Among 10 crystals of space group F-43m, the one with a minimum direct gap of 2.3 eV is to be found, to within 0.1 eV. The candidates are calculated one at a time in VASP 6.6.1 with PBEsol. For each candidate, the formation energy has been calculated before. The values are as follows.

```
candidate    formation energy (eV/atom)
NaLaCo4O8                       -1.5494
Si7GeC8                         -0.1881
ZrAl2Ru                         -0.5131
SrCaZrHfO6                      -3.3528
MgZnAl4O8                       -2.9183
CsRbAgSbCl6                     -1.3178
TiMnAlPt                        -0.7315
CaScPbBiO6                      -2.0094
CaZrHfPbO6                      -2.9337
RbKNaInCl6                      -1.6512
```

The choice of candidates can be guided by earlier results for crystals of space group F-43m. In those, the minimum direct gap was mostly smaller when the formation energy was higher.

The search is started with ZrAl2Ru. Its minimum direct gap comes out as 0.3 eV.

A lower formation energy should bring the value up, so CaScPbBiO6 is chosen, with -2.0094 eV/atom. Its result is 2.2 eV.

The crystal that was sought has thus been found.